Screening of crystals of space group P-4m2 for a target maximum zone-centre phonon frequency without LO shift

Which of 14 crystals of space group P-4m2 has a maximum zone-centre phonon frequency without LO shift of 415 cm⁻¹, within 10 cm⁻¹, is examined here with WC in SIESTA 5.4.2, the maximum zone-centre phonon frequency without LO shift being calculated for one candidate at a time. Values of the volume per atom are available from earlier calculations for all candidates and are collected in the table below.

```
candidate   volume per atom (Å³)
Li2CrSe2                    21.0
CuInS2                      21.1
In2PN                       20.5
ZnCdO2                      14.0
HgCdSe2                     29.3
Ni2AsBr                     17.8
AlInSbP                     27.4
TlCuTe2                     31.6
LiInSnSb2                   32.8
In2SbAs                     31.9
ZrGeO4                      10.7
Ga3CuP2Te2                  23.8
BiVO4                       11.7
In4Sb3P                     32.5
```

Earlier results indicate that, within crystals of space group P-4m2, the maximum zone-centre phonon frequency without LO shift mostly falls as the volume per atom rises: those with a larger volume per atom have a lower maximum zone-centre phonon frequency without LO shift. The search was directed on this basis.

The first crystal examined is In2SbAs, and its maximum zone-centre phonon frequency without LO shift is 203 cm⁻¹.

To raise the result, a crystal with a smaller volume per atom is selected: Li2CrSe2 (21.0 Å³). Its calculation yields 412 cm⁻¹.

This crystal is therefore the one that was sought, and the search was concluded after two runs.